Which of 12 crystals of space group P2_1/c has a Debye temperature of 357.2 K, within 10.0 K? To answer this, PET-OMAD-S calculations in UPET were run for one candidate at a time. Earlier calculations had already given the mean nearest-neighbour distance for every candidate. These values are shown in the table.

```
candidate  mean nearest-neighbour distance (Å)
ZrO2                                     2.081
Pt5Te4                                   2.578
MgBeS4                                   2.197
MgBeTe4                                  2.681
RuP4                                     2.216
PdPtTe4                                  2.717
MgBeSe4                                  2.439
WSe3                                     2.450
RuAsS                                    2.325
ZrSe2                                    2.665
ZrS2                                     2.534
OsAsS                                    2.343
```

Earlier results for crystals of space group P2_1/c showed that those with a larger mean nearest-neighbour distance mostly had a lower Debye temperature. This trend guided the choice of candidates. Candidate 1, OsAsS, gave a Debye temperature of 430.7 K. Above target, so the search moved to a larger mean nearest-neighbour distance: MgBeSe4 (2.439 Å) gave 353.9 K. The match was found here, after two runs.